## Screening crystals of space group P4/mmm that contain germanium for a target mean nearest-neighbour distance

This example shows how to search 11 crystals of space group P4/mmm that contain germanium for a mean nearest-neighbour distance of 2.55 Å, to within 0.04 Å, by calculating the mean nearest-neighbour distance of one candidate at a time with SevenNet-l3i5 in SevenNet.

The table below lists the mean atomic mass of each candidate, which is already known.

| candidate | mean atomic mass (u) |
|---|---|
| NiRuGe2 | 76.3 |
| GeSnTe2 | 111.6 |
| La6ZnGeC2 | 99.5 |
| Mn6GeSn | 65.1 |
| GeSnS2 | 63.9 |
| GeSnPb4 | 170.0 |
| GeSnSe2 | 87.3 |
| ZrGeO4 | 38.0 |
| Ti3GeSnC3 | 46.4 |
| Co5Si3Ge2 | 52.4 |
| NaYGe2O6 | 35.3 |

In earlier results for crystals of space group P4/mmm that contain germanium, the mean atomic mass and the mean nearest-neighbour distance mostly rise together, with a higher mean atomic mass going with a larger mean nearest-neighbour distance. This tells us which candidate to pick. The first candidate is NaYGe2O6. Its mean nearest-neighbour distance comes out as 2.03 Å. That is too low, so we pick a crystal with a higher mean atomic mass: La6ZnGeC2, whose mean atomic mass is 99.5 u. It gives 2.80 Å. Using a linear estimate from the last two results, the target should lie at a mean atomic mass of about 78.7 u. The nearest candidate left is NiRuGe2, at 76.3 u, which gives 2.57 Å. This lies within the tolerance, so we have found our crystal after three runs.